Which of these 12 crystals of space group Imm2 comes to a maximum zone-centre phonon frequency without LO shift of 149 cm⁻¹, within 20 cm⁻¹? Each is calculated in turn with MACE-MPA-0+D3(BJ) using MACE. The table lists the bulk modulus of every candidate, taken from earlier calculations.

```
candidate   bulk modulus (GPa)
AlGa2N3                    171
Al3In2As4P                  77
In5Sb2As2P                  51
LuYAl2O6                   188
Mg2ZnCd2S5                  62
LaYAl2O6                   193
Al2GaSbAs2                  73
AlGa2SbAs2                  66
Zr3Ge3N8                   166
SrSc2TiO6                  118
Al2B3PN4                   214
CdHg4Te5                    39
```

For crystals of space group Imm2, previous calculations show a trend: the bulk modulus and the maximum zone-centre phonon frequency without LO shift mostly rise together. A higher bulk modulus therefore suggests a higher maximum zone-centre phonon frequency without LO shift.

1. Starting with AlGa2N3, we obtain a maximum zone-centre phonon frequency without LO shift of 703 cm⁻¹.
2. The last value is too high. A lower bulk modulus points to CdHg4Te5, at 39 GPa, which gives 142 cm⁻¹.

The search stops here, since this crystal meets the requirement. It took two runs.